Worked exercise: from a list of 12 crystals that contain niobium, identify one with an elastic constant C33 of 225 GPa, give or take 10 GPa. The calculations use PET-OMAD-S in UPET 0.3.1 and are done one by one.

Earlier calculations have provided the formation energy for every candidate. These are collected in the following table.

```
candidate    structure  formation energy (eV/atom)
NbVCN             P3m1                     -0.7934
TiTa2Nb2N5      I4/mmm                     -1.3270
TaNb              R-3m                      0.3015
ScNbCS             R3m                     -1.1730
HfTiNbN3          P3m1                     -1.6857
NbGaC2            P3m1                      0.4120
TiTa2NbC4        I-4m2                     -0.7823
Zr3Ta2Nb2N7        R3m                     -1.4990
HfTiNbC3          I4mm                     -0.8662
YNbBe2Ge2        P-3m1                     -0.5381
TaNbSi            P3m1                     -0.0528
NbAl6W          P4/mmm                     -0.2756
```

Previous results for crystals that contain niobium suggest that a higher formation energy generally accompanies a lower elastic constant C33. The choice of candidate is guided by this.

For the first candidate, HfTiNbN3, we obtain an elastic constant C33 of 402 GPa.

That is too high, so we turn to a crystal with a higher formation energy: HfTiNbC3, whose formation energy is -0.8662 eV/atom. It gives 562 GPa.

The value for HfTiNbC3 lies further from the target than before. The formation energy is evidently not all that counts, and we proceed. To bring the value down, we move to NbGaC2, whose formation energy of 0.4120 eV/atom is higher. Its result is 221 GPa.

With this result we have found the crystal sought, and the search ends.